This report covers a search for the number of layers that gives Sn2SeS3 (Cm) a minimum direct gap of 0.824 eV within 0.020 eV, based on optB86b-vdW calculations in VASP 6.6.1. Structures used here come from an earlier relaxation with r2SCAN+D3(BJ). No settings other than 1, 2, 3 and 4 layers can be run.

The first run, at 3 layers, gives 0.956 eV.

The value exceeds the target. To establish which way to go, a run at 4 layers follows. It gives 0.825 eV. That meets the target of 0.824 eV within the set tolerance, so no further runs are needed.